At which pressure does the band gap of ZnSnO2 (P4mm) reach 0.76 eV, to within 0.06 eV? We answer this with vdW-DF-cx calculations in SIESTA. Only the settings 0, 1.5, 3 and 6 GPa are available for runs.

Starting at 0 GPa, we get 1.42 eV. Starting from an extreme setting gave a value that is too high. That leaves settings on one side only, and the next run, with 1.5 GPa, gives 1.07 eV.

A straight line through the last two runs reaches the target at about 2.8 GPa. The nearest available setting is 3 GPa, which gives 0.88 eV. Still short of the target, so we move on to 6 GPa, which gives 0.57 eV. No setting meets the target of 0.76 eV. The neighbouring settings 3 GPa and 6 GPa give results on either side of it, but neither falls within the tolerance. The closer one is 3 GPa, with 0.88 eV. A straight line between the two results reaches the target at about 4.2 GPa.

The table below lists every run described above, in the order in which it was made.

```
pressure (GPa)  band gap (eV)
0                        1.42
1.5                      1.07
3                        0.88
6                        0.57
```